This memo tracks a search: for NiCu4 (C2/m), what biaxial strain in the (001) plane brings the density to 8.87 g/cm³ within 0.02 g/cm³? Each run uses PBE in VASP. We can run the calculations at -3, -1.5, 0, +1.5 and +3 % and at no other settings.

First up is -3 %, giving 9.11 g/cm³. So far the result is too high. We know that stretching a crystal usually lowers its density, so that points to 0 % as the next setting. It gives 8.87 g/cm³. This one is within tolerance. 0 % gives 8.87 g/cm³ against a target of 8.87 g/cm³, found in two runs.